For CuInS2 (I-42d), the biaxial strain in the (001) plane is varied until the volume per atom is within 0.020 Å³ of 20.878 Å³. The runs use PBEsol in the unnamed code. Results can be obtained for 0, +1, +2 and +3 %, and for no setting in between or beyond.

The initial run is at 0 %. It gives 20.751 Å³. The next run uses +2 % and gives 21.003 Å³. It was chosen because the value so far is too low and stretching a crystal usually gives it more volume. A straight line through the last two runs reaches the target at about +1.0 %. The nearest available setting is +1 %, which gives 20.881 Å³. With this result the target of 20.878 Å³ is met within the tolerance, after three runs in total.